You wanted to know what biaxial strain in the (0001) plane brings the band gap of Ga3InO6 (R3) to 3.005 eV, give or take 0.010 eV. I ran r2SCAN calculations in GPAW to find out. These calculations start from structures relaxed earlier with PBEsol. The set-up only allows runs at -2.4, -1.6, -0.8 and 0 %, so I can't check any intermediate values.

I started at 0 %, which gave 2.806 eV.

The opening run took the setting at one limit of the range and fell short. Every remaining candidate therefore lay on one side, and -0.8 % came next, giving 2.910 eV.

A straight line through the last two runs reaches the target at about -1.53 %. The nearest available setting is -1.6 %, which gave 3.001 eV.

That falls within the tolerance, so no further runs were needed.

The table below gathers all of those runs, in the order they were made.

```
strain (%),band gap (eV)
0,2.806
-0.8,2.910
-1.6,3.001
```